# Setting the longitudinal speed of sound of Si (diamond) by adjusting the pressure

The task is to find the pressure at which Si (diamond) has a longitudinal speed of sound of 8.83 km/s, to within 0.01 km/s. The longitudinal speed of sound is calculated with PBEsol in Quantum ESPRESSO. Only the settings 0, 1, 2 and 4 GPa are available for the runs, so the answer has to be one of these.

We start at 4 GPa. The result is 8.94 km/s. Next comes 1 GPa, which gives 8.76 km/s. It is chosen because the first run, made at the extreme setting, gave a value that was too high, so only settings on the opposite side are left to try. A straight line through the last two runs reaches the target at about 2.2 GPa. The nearest available setting is 2 GPa, which gives 8.83 km/s. The search is therefore complete after three runs, with the result within the tolerance.

To close, the runs are gathered in one table, kept in the order in which they were made.

```
pressure (GPa)  longitudinal speed of sound (km/s)
4                                             8.94
1                                             8.76
2                                             8.83
```